This search concerns HfVSi (P4/nmm): which thickness of a film with (100) faces gives a density of states near the Fermi level of 0.92 states/eV per atom, within 0.02 states/eV per atom? Each run is a PBEsol calculation in SIESTA. All structures used here come from a prior relaxation with r2SCAN. We can only run the calculations at 3.6, 5.4, 7.2 and 9.1 Å.

The search opens with a run at 3.6 Å, which gives 1.22 states/eV per atom. The value from the first run, made at the extreme setting, is too high. With only one direction left, we take 5.4 Å next. The result is 1.00 states/eV per atom. The value moved toward the target without reaching it, so we continue to 9.1 Å and get 0.85 states/eV per atom. Since the runs at 5.4 Å and 9.1 Å bracket the target, the next setting is 7.2 Å, in between. It gives 0.91 states/eV per atom. This is within the tolerance, so the search ends here.

The table below lists all runs described above, in the order in which they were made.

```
thickness (Å)  DOS within 0.2 eV of the Fermi level (states/eV per atom)
3.6                                                                 1.22
5.4                                                                 1.00
9.1                                                                 0.85
7.2                                                                 0.91
```